The question addressed here is which of 14 films that contain zinc has an ionisation energy of 5.81 eV, within 0.07 eV. The ionisation energy is calculated with PBEsol in GPAW for one candidate at a time. Earlier calculations have already provided the band gap for every candidate, and these values are collected below.

```
candidate,crystal structure,film,band gap (eV)
Zn3BeSeS3(11-20),P3m1,7.5 Å,2.700
ZnCd2Te3(100),I-4m2,4.5 Å,1.985
Zn3Se2O(10-10),–,"10 Å, O at the surface",0.965
ZnCdTe2(11-20),R3m,4.4 Å,2.157
ZnSb(010),Pbca,11.5 Å,0.344
ZnO(001),rock salt,8.5 Å,0.784
Zn2CdSeS2(100),I-4m2,4.0 Å,2.222
MgZn2HgS4(11-20),P3m1,7.8 Å,2.001
Zn5HgTe6(010),Cm,13.0 Å,1.335
Zn2TeSe(11-20),P3m1,6.2 Å,2.128
CsKZn2P2(11-20),–,"8 Å, Cs at the surface",1.250
ZnSiN2(11-20),R3m,7.7 Å,1.229
ZnCd2Hg2S5(010),Cm,8.1 Å,1.323
CdZnS2(11-20),R3m,3.9 Å,2.382
```

Earlier results for films that contain zinc show that those with a larger band gap mostly have a higher ionisation energy, and this trend guides the choice of candidates. For the first candidate, ZnCdTe2(11-20), the result is 5.41 eV. Since this is too low, a crystal with a larger band gap is taken next: CdZnS2(11-20), with a band gap of 2.382 eV, which gives 6.05 eV. A linear estimate based on the last two results suggests a band gap of about 2.298 eV. Of the remaining crystals, Zn2CdSeS2(100) (2.222 eV) lies nearest to this, and its result is 5.79 eV. The search therefore ends with this crystal, which matches the target of 5.81 eV after three runs.